Searching crystals of four elements for a target band gap

We want to find, among 14 crystals of four elements, one with a band gap of 3.253 eV give or take 0.100 eV. Each candidate is calculated in turn using GPAW with PBE. The geometries going into these calculations come from a prior relaxation with PBEsol.

To guide the choice, here is the known mean atomic mass of each candidate.

| candidate | mean atomic mass (u) |
|---|---|
| SrCaTi2O6 (P4mm) | 32 |
| AlGaInN3 (P2_1) | 42 |
| HfIn2SiO7 (Cm) | 50 |
| Ga2InSb2P (I-4m2) | 88 |
| Mg2AlTlI8 (Cmmm) | 108 |
| Ni3Cu2AuSn2 (Pm) | 92 |
| Na2ZnPbO4 (C222_1) | 48 |
| MnIn2PbTe4 (I-42m) | 125 |
| Mg2TiSnO6 (R3) | 31 |
| MgZnCd2F8 (Immm) | 39 |
| BaSrZnAs2 (P3m1) | 88 |
| Sr2GaSbO6 (Fm-3m) | 46 |
| Li2AlInSe4 (I-4) | 59 |
| Na4IrRuO6 (C2) | 40 |

Previous results for crystals of four elements show band gap mostly decreasing as mean atomic mass increases, so the candidates are chosen with that in mind.

To begin, we calculate Ni3Cu2AuSn2 and obtain 0.000 eV. Since we fell short, the next choice is Mg2TiSnO6, with a lower mean atomic mass of 31 u. Its result is 3.220 eV. Since the value is within the tolerance, this is the crystal the search was meant to find.